The task is to find a crystal with a density of states near the Fermi level of 1.14 states/eV per atom, within 0.03 states/eV per atom. There are 9 films with (111) faces that contain iridium to choose from. We calculate them one by one with PBEsol in VASP 6.6.1.

For each candidate, earlier calculations provide the mean nearest-neighbour distance. The following table collects them.

| candidate | crystal structure | film | mean nearest-neighbour distance (Å) |
|---|---|---|---|
| Ti2Al3Ir3(111) | – | 9 Å, Ir at the surface | 2.5712 |
| Ir3Si4Ge2(111) | – | 10 Å, Ge at the surface | 2.4382 |
| Ir(111) | – | 11 Å, Ir at the surface | 2.6796 |
| Ir3Ru2(111) | – | 11 Å, Ru at the surface | 2.6356 |
| Ir3Mo(111) | Cu3Au type | 4.4 Å | 2.5702 |
| Rh2Ir3(111) | – | 11 Å, Rh at the surface | 2.6681 |
| IrRu2Ge3(111) | – | 14 Å, Ir at the surface | 2.4795 |
| Rh3Ir2(111) | – | 11 Å, Ir at the surface | 2.6565 |
| Al2Ir3Si4(111) | – | 10 Å, Al at the surface | 2.4116 |

The mean nearest-neighbour distance helps us here. In earlier results for films with (111) faces that contain iridium, crystals with a larger mean nearest-neighbour distance mostly also had a higher density of states near the Fermi level.

1. The first candidate is Ir3Si4Ge2(111). Its density of states near the Fermi level comes out as 0.50 states/eV per atom.
2. This is too low. So we pick a crystal with a larger mean nearest-neighbour distance: Ir3Ru2(111), with 2.6356 Å. It gives 1.16 states/eV per atom.

With this crystal the search is complete.